## Search for the biaxial strain in the (010) plane that gives Y3BiSe2O4 (Amm2) the wanted density

The aim is to find the biaxial strain in the (010) plane at which Y3BiSe2O4 (Amm2) has a density of 6.887 g/cm³ (within 0.010 g/cm³), using LDA calculations carried out with CP2K. Only the settings -1, -0.5, 0, +0.5 and +1 % were accessible in the calculations.

The first run, at 0 %, gives 6.839 g/cm³.

Because stretching a crystal usually lowers its density, a result that is too low points to -0.5 % as the next setting. That run gives 6.889 g/cm³. With this value inside the tolerance, the search is complete.